Among 11 crystals that contain silicon, I am looking for one with a transverse speed of sound of 2.33 km/s, within 0.06 km/s. I calculate the transverse speed of sound one candidate at a time with MACE-MPA-0 in MACE. The mean atomic mass of each candidate is already known and is listed below.

| candidate | mean atomic mass (u) |
|---|---|
| ZrTaSiN (R3m) | 78.57 |
| Si5Sn2Pb (Cmm2) | 73.13 |
| FeNi3Si4 (R3) | 43.03 |
| ZnSiO3 (C2/m) | 28.29 |
| ZrTi2NbSi8 (Pmm2) | 42.05 |
| Ta2Si3C5 (R3m) | 50.62 |
| Ni2PtSi6 (I4/mmm) | 53.44 |
| MnFePdSi (F-43m) | 61.32 |
| CoSi (CsCl type) | 43.51 |
| PdPt5Si5Ge (Pmm2) | 107.91 |
| RuSi (CsCl type) | 64.58 |

For crystals that contain silicon, the transverse speed of sound is mostly lower where the mean atomic mass is higher, according to earlier results. This guided my choice.

Starting with Ta2Si3C5, I get 2.81 km/s for the transverse speed of sound.

The value is above the target. I therefore chose RuSi, with its higher mean atomic mass of 64.58 u, and got 3.74 km/s.

For RuSi the value moved the wrong way, contrary to what the rule of thumb suggests. So the mean atomic mass does not decide everything, and I carry on. Since the result is too high, I moved to PdPt5Si5Ge, whose mean atomic mass is higher at 107.91 u. The result is 2.31 km/s.

This crystal is the one that matches the target of 2.33 km/s, so the search is complete.